For TaNbO5 (Pm), we look for the pressure that gives a density of 6.076 g/cm³ (within 0.009 g/cm³). Calculations with PBE in VASP 6.6.1 will tell us. Our choice is limited to 0, 1.5, 3, 4.5 and 6 GPa. Any other setting is outside what we can compute.

Run one, at 0 GPa, gives 5.952 g/cm³. We are too low at the moment. Recall that pressure raises the density. This points us to 3 GPa, which gives 6.038 g/cm³.

From a straight line through the last two results, we expect the target near 4.3 GPa. The nearest setting on offer is 4.5 GPa. There we get 6.081 g/cm³. That meets the tolerance. No further runs are needed.